## A target ionisation energy among films with (001) faces

Which of 13 films with (001) faces reaches an ionisation energy of 7.13 eV, within 0.20 eV, is settled by calculation. With r2SCAN in VASP, the candidates are treated one at a time.

For each candidate, the band gap is already known from previous calculations, and the table below gathers them.

| candidate | crystal structure | film | band gap (eV) |
|---|---|---|---|
| Ga2O3(001) | C2/m | 11.3 Å | 1.7 |
| KHgS(001) | C2/m | 14.2 Å | 1.3 |
| LuAgSe2(001) | P2_12_12_1 | 20.1 Å | 1.6 |
| TlCl(001) | rock salt | 9.5 Å | 3.1 |
| MoPbO4(001) | I4_1/a | 9.0 Å | 2.8 |
| KSbS2(001) | C2/c | 5.8 Å | 1.7 |
| Pb4TeSe2S(001) | C2/m | 14.2 Å | 1.4 |
| NaBF4(001) | Cmcm | 13.7 Å | 8.9 |
| NaIO4(001) | I4_1/a | 8.8 Å | 2.9 |
| GaAs(001) | Pa-3 | 3.5 Å | 1.9 |
| SiGeO4(001) | P2_1 | 7.0 Å | 3.5 |
| KHgSe(001) | C2/m | 7.2 Å | 1.2 |
| NaReO4(001) | I4_1/a | 5.8 Å | 4.1 |

The choice is guided by what earlier results show for films with (001) faces: a larger band gap usually comes with a higher ionisation energy.

The first candidate is NaReO4(001), whose ionisation energy comes out as 8.38 eV.

Since the value is too high, the next candidate is MoPbO4(001), with a smaller band gap of 2.8 eV. Its result is 7.21 eV.

This crystal satisfies the search, which ends here after two runs.